The aim is to find the biaxial strain in its plane at which the band gap of BiSbS3 (single layer) reaches 0.69 eV, within 0.01 eV. Calculations with LDA in CP2K are used to answer this. Because the runs were restricted to 0, +0.8, +1.6 and +2.4 %, intermediate settings are not considered here.

At 0 %, the initial calculation yields 0.77 eV.
Because the opening run at the extreme end of the range already produced a value above the target, the search could move in one direction only. At +1.6 % the result was 0.60 eV.
Drawing a straight line through the two most recent results puts the target near +0.75 %. The closest setting that can be used, +0.8 %, yields 0.69 eV.
In total three runs were needed, as this result falls within the tolerance.

In order of execution, the runs are summarized in the table below.

| strain (%) | band gap (eV) |
|---|---|
| 0 | 0.77 |
| 1.6 | 0.60 |
| 0.8 | 0.69 |